# Dependence of the volume per atom of RbGeI3 (cubic perovskite) on pressure

For RbGeI3 (cubic perovskite), the pressure was sought at which the volume per atom equals 38.34 Å³ to within 0.20 Å³, using the unnamed plane-wave code with r2SCAN. Only the settings 0, 0.5, 1, 1.5 and 2 GPa can be used for the runs.

The search was started at 0.5 GPa, where a value of 40.76 Å³ was obtained. As the result is too high and pressure lowers the volume per atom, the search was moved accordingly. With 1.5 GPa, 39.14 Å³ was obtained.

A straight line through the last two runs reaches the target at about 1.99 GPa. The nearest available setting, 2 GPa, gave 38.45 Å³. The required value of 38.34 Å³ is reproduced within the tolerance. No further settings were tried.